Searching among films with (0001) faces for a given electron affinity

The search concerns 15 films with (0001) faces. The aim is to find one with an electron affinity of 2.590 eV ± 0.200 eV, calculating the candidates one at a time with r2SCAN in GPAW.

For each candidate, the band gap is already available from previous calculations.

| candidate | crystal structure | film | band gap (eV) |
|---|---|---|---|
| C(0001) | P6_3/mmc | 12.5 Å, H-capped | 2.7 |
| Si3N4(0001) | P6_3/m | 4.4 Å | 1.7 |
| Na3Bi(0001) | P6_3/mmc | 9.6 Å | 0.5 |
| LuOF(0001) | R-3m | 18.6 Å | 5.1 |
| GaP(0001) | R-3m | 6.4 Å | 2.2 |
| BeF2(0001) | P3_121 | 8.7 Å | 8.0 |
| Ge(0001) | P6_3/mmc | 20.0 Å, H-capped | 0.4 |
| Bi(0001) | R-3m | 3.9 Å | 0.7 |
| Zr2HfS6(0001) | P-3m1 | 8.7 Å | 1.0 |
| HfC(0001) | P6_3/mmc | 4.6 Å | 1.2 |
| Si2Ge2H(0001) | – | 13 Å, H-capped, H at the surface | 0.9 |
| B6P(0001) | R-3m | 7.9 Å | 1.5 |
| Lu2S3(0001) | R-3c | 6.0 Å | 2.3 |
| Si2Ge2F(0001) | – | 13 Å, H-capped, F at the surface | 0.8 |
| Te(0001) | P3_121 | 6.0 Å | 0.3 |

Previous results for films with (0001) faces relate the two properties. Those with a larger band gap mostly have a smaller electron affinity, and this directs the choice.

The calculation for Si2Ge2H(0001), the first candidate, yields 3.559 eV. This is too high, so a crystal with a larger band gap is next: GaP(0001), with 2.2 eV. It gives 2.826 eV. A straight line through the last two results puts the target at a band gap of about 2.6 eV. Of the remaining candidates, C(0001) is nearest, with 2.7 eV. It gives 0.460 eV. Joining the last two results by a straight line gives a band gap of about 2.2 eV for the target. Lu2S3(0001), whose band gap is 2.3 eV, is the nearest remaining choice and gives 2.554 eV. The calculation for Lu2S3(0001) gives 2.554 eV, which meets the target.